# Adjusting biaxial strain in the (001) plane to reach a target minimum optical phonon frequency in C (diamond)

At which biaxial strain in the (001) plane does the minimum optical phonon frequency of C (diamond) reach 1278 cm⁻¹, within 4 cm⁻¹? We answer this with calculations using GFN1-xTB in tblite 0.8.0. For this question, the set of allowed settings is fixed: -2, -1, +1 and +2 %.

We start at -2 %. The result is 1355 cm⁻¹. The result of the first run, made at the edge of the range of settings, was above the target. This leaves settings on one side only. Of these, -1 % is run next, with the result 1337 cm⁻¹. A straight line through the last two runs reaches the target at about +2.3 %. The nearest available setting is +2 %, and it gives 1277 cm⁻¹. No further runs are needed, because this value is within the tolerance. In total, the search took three runs.